I looked among 11 crystals of space group Pmmm that contain nitrogen for a lattice parameter b of 4.555 Å, within 0.010 Å. The lattice parameter b was calculated for one candidate after another, with r2SCAN in VASP. Below, each candidate is listed with its known mean atomic mass.

| candidate | mean atomic mass (u) |
|---|---|
| Y3ScIn2N6 | 52.1 |
| YSc2BN4 | 30.7 |
| YSc5N6 | 33.1 |
| Y3ScAl2N6 | 37.5 |
| YSc2AlN4 | 32.7 |
| Al3InN4 | 31.5 |
| YScAl2N4 | 30.5 |
| Y3ScGa2N6 | 44.6 |
| YAl3N4 | 28.2 |
| Sc2AlGaN4 | 30.3 |
| Sc2GaInN4 | 41.3 |

For crystals of space group Pmmm that contain nitrogen, earlier results indicate that a higher mean atomic mass mostly goes with a larger lattice parameter b, and I chose the candidates with this in mind. The first candidate is Al3InN4, and its lattice parameter b comes out as 4.254 Å. Too low, so I looked for a higher mean atomic mass and took Y3ScGa2N6 (44.6 u). The result is 4.662 Å. A straight line through the last two results puts the target at a mean atomic mass of about 41.2 u. Of the remaining candidates, Sc2GaInN4 comes nearest, at 41.3 u. It gives 4.535 Å. After three runs, the search ends without a match. From the results so far and the rule that guided the search, I expected the wanted crystal to have a mean atomic mass between 41.3 u and 44.6 u, but none of the untried candidates falls in that range. The closest result was that of Sc2GaInN4, at 4.535 Å.